Calculations with r2SCAN in VASP 6.6.1 are used to find the biaxial strain in the (001) plane at which Ta3NbC2 (C2/m) has a volume per atom of 14.194 Å³, within 0.040 Å³. Calculations can be performed at -1.5, 0, +1.5 and +3 % only.

A first calculation at -1.5 % gives 13.643 Å³. 0 % is chosen next because the value is too low and stretching a crystal usually gives it more volume. The calculation returns 13.907 Å³. A straight line through the last two runs reaches the target at about +1.6 %. The nearest available setting is +1.5 %, which gives 14.178 Å³. With this result inside the tolerance, the workflow finishes after three runs.